Suppose we need the maximum zone-centre vibration frequency of Ag (fcc) to be 138.69 cm⁻¹, within 1.00 cm⁻¹. We find the share of Ag replaced by Au that achieves this by calculating with r2SCAN in the unnamed plane-wave code at one setting after another. Only a fixed set of settings is available for the runs, namely 0, 25, 50, 75 and 100 %.

Our first calculation is at 0 %. The result is 162.71 cm⁻¹. We started at the edge of the range of settings. That result was too high, which left only the settings on one side as candidates. Of these, 25 % came next, with a result of 159.88 cm⁻¹. We are closer but not there yet. Continuing in the same direction to 50 %, we find 158.22 cm⁻¹. Since the last step helped but did not reach the target, we take 75 %, further along, and get 149.11 cm⁻¹. The last step went the right way, but not far enough, so we go further, to 100 %. This gives 138.64 cm⁻¹. This result meets the target within the tolerance, so we stopped the search at this point. To reach 138.69 cm⁻¹ exactly, one would need about 99.9 %, as interpolation between the runs shows.